The aim is to find, among 9 crystals that contain molybdenum, a crystal whose formation energy is -0.30 eV/atom to within 0.04 eV/atom. Each candidate is calculated in turn with PET-OMAD-S using UPET.

The mean atomic mass, known beforehand for all candidates, is given in the table below.

| candidate | mean atomic mass (u) |
|---|---|
| TaMoSnC (Pmm2) | 101.91 |
| HfMoC (R3m) | 95.48 |
| TiMoSeS (P3m1) | 63.71 |
| NbWMo2 (Cmmm) | 117.16 |
| Mo5As4 (I4/m) | 86.60 |
| ZrMoP2 (P-6m2) | 62.28 |
| AgPtMo2 (Pmm2) | 123.71 |
| VMo (CsCl type) | 73.45 |
| ZrTiMo2Si4 (Pm) | 55.42 |

Among crystals that contain molybdenum, earlier results indicate that a higher mean atomic mass usually goes with a higher formation energy. That trend is used to guide the search. First up is TiMoSeS, with a result of -0.86 eV/atom. The value falls short, so the next choice is Mo5As4, whose mean atomic mass of 86.60 u is higher. Its result is -0.29 eV/atom. Since this meets the target value -0.30 eV/atom, the search is finished.